# CsPbIBr2 (P4/mmm): volume per atom as a function of strain along [110] under uniaxial stress

This entry seeks the strain along [110] under uniaxial stress at which CsPbIBr2 (P4/mmm) has a volume per atom of 43.606 Å³. A deviation of 0.020 Å³ is accepted. The runs use PBEsol in GPAW. Runs are available only at the following settings: -1.6, -0.8, 0, +0.8 and +1.6 %.

The first run, at 0 %, gives 43.399 Å³. The result up to now is too low. The relevant fact is that stretching a crystal usually gives it more volume. This points toward +0.8 %. At +0.8 % the value is 43.496 Å³. By a linear estimate, the target lies near +1.71 %. The next run uses +1.6 %, which is nearest. It gives 43.593 Å³. The result matches the target of 43.606 Å³ within the tolerance. The search stops after three runs.